Band gap across sheets that contain platinum: looking for a match

Goal: among 10 sheets that contain platinum, one with a band gap of 1.16 eV, within 0.05 eV. I run PBE+D3(BJ) in GPAW on the candidates one after the other.

I collected the mean nearest-neighbour distance of the candidates from earlier calculations:

```
candidate           form  mean nearest-neighbour distance (Å)
PtTeS           3 layers                               2.5555
PdPtTe2Se2      2 layers                               2.5868
Pt2TeS3     single layer                               2.4648
HfPt2S6     single layer                               2.4243
Pt4Te2Se5S  single layer                               2.5340
Pt2PBr          2 layers                               2.4576
Pt3SnS8     single layer                               2.4127
PtAsBr          2 layers                               2.5490
PdPtS4      single layer                               2.3893
PtS2            3 layers                               2.3931
```

For sheets that contain platinum, earlier results suggest that when the mean nearest-neighbour distance is larger, the band gap is mostly smaller. That guides my next pick.

First run: PtTeS, with a band gap of 0.00 eV. Below target. Next candidate: PtS2, mean nearest-neighbour distance 2.3931 Å, which is smaller. It gives 0.53 eV. To bring the value up I chose PdPtS4, whose mean nearest-neighbour distance of 2.3893 Å is smaller. Its result is 1.17 eV. Close enough to 1.16 eV. This is the one.